**Screening crystals with the cubic perovskite structure by minimum direct gap**

Using SIESTA with PBE+SOC, we calculate the minimum direct gap of 8 crystals with the cubic perovskite structure, one at a time, looking for a value of 4.3 eV within 0.1 eV. The mean atomic mass needs no calculation, as it is known for all candidates. It is shown in the table below.

```
candidate  mean atomic mass (u)
CsHgF3                       78
CsPbBr3                     116
RbCdF3                       51
CsCdF3                       60
SrTiO3                       37
CsCaF3                       46
BaTiO3                       47
CsPbF3                       79
```

Previous work on crystals with the cubic perovskite structure shows that a higher mean atomic mass mostly comes with a smaller minimum direct gap, which gives us a sensible order in which to try the candidates.

The first candidate is CsHgF3, whose minimum direct gap comes out at 2.8 eV. Since the value is too low, we try CsCdF3, whose mean atomic mass is lower at 60 u. The result is 4.2 eV. That matches the target of 4.3 eV within the tolerance, and the search is complete after two runs.